**Search among crystals of space group I4/mmm for a specified Fermi velocity**

From a set of 9 crystals of space group I4/mmm, a crystal with a Fermi velocity of 12.25 ×10⁵ m/s (tolerance 0.20 ×10⁵ m/s) is sought. The calculations are carried out with r2SCAN+SOC in the unnamed plane-wave code, for one candidate at a time. Relaxation of the crystal structures had been carried out beforehand with r2SCAN. The table below gives the known mean atomic mass for every candidate.

\begin{tabular}{lr}
\hline
candidate & mean atomic mass (u) \\
\hline
AgAu3 & 174.69 \\
Ti2Pd & 67.38 \\
Ru2W & 128.66 \\
NbRu2 & 98.35 \\
Cu2Pt & 107.39 \\
Hf2Cu & 140.18 \\
Ru2Mo & 99.36 \\
CsO2 & 54.97 \\
Ti2AlCu & 46.57 \\
\hline
\end{tabular}

The search is guided by earlier results for crystals of space group I4/mmm: in these, a higher mean atomic mass is mostly accompanied by a higher Fermi velocity. Calculated first, Cu2Pt gives a Fermi velocity of 7.51 ×10⁵ m/s. Too low. The search turns to AgAu3, whose mean atomic mass of 174.69 u is higher, and finds 12.18 ×10⁵ m/s. This crystal therefore meets the target of 12.25 ×10⁵ m/s within the tolerance and is the one sought.